Finding the strain along [001] under uniaxial stress that gives TiO2 (P4_2/mnm) a chosen minimum direct gap

For TiO2 (P4_2/mnm), we search for the strain along [001] under uniaxial stress that gives a minimum direct gap of 1.702 eV within 0.005 eV. The calculations use PBEsol in PySCF. Before these calculations, the crystal structures are relaxed with PBE. Only the settings -1.2, 0, +1.2 and +2.4 % are open to calculation.

The search begins at -1.2 %, where the result is 1.768 eV. A first result above the target at the outermost setting leaves only one direction open. The search therefore turns to 0 % and finds 1.733 eV.

A linear estimate from the last two runs places the target near +1.1 %. We run at +1.2 %, the closest setting available, and obtain 1.699 eV. The value falls within the tolerance, and the search concludes here.